# Search for a given elastic constant C33 among crystals of space group P3m1 that contain antimony

For 12 crystals of space group P3m1 that contain antimony, the elastic constant C33 is calculated successively with PET-OMAD-S in UPET until one is found with a value of 96.1 GPa, within 2.0 GPa.

Earlier calculations provide the volume per atom of each candidate, as listed in the following table.

```
candidate   volume per atom (Å³)
AlIn3Sb4                   33.13
SrAl2InSb                  27.40
Al4Sb3As                   27.50
Ga3SbPN                    19.41
InBSb2                     25.04
Al3SbP2                    23.03
Al2GaSb3                   28.93
Al2InBSb4                  27.40
In2B2Sb3P                  23.07
Ga3SbP2                    22.67
In3SbP2                    28.22
Ga6Sb2AsP3                 23.15
```

The choice of candidates rests on earlier findings for crystals of space group P3m1 that contain antimony, according to which their volumes per atom and elastic constants C33 mostly vary in opposite directions.

The first calculation concerns Al4Sb3As and yields an elastic constant C33 of 113.5 GPa.

This result is too high, so a crystal with a larger volume per atom is taken next: Al2GaSb3, whose volume per atom is 28.93 Å³. It gives 97.1 GPa.

This crystal thus satisfies the condition of the search, which ends here.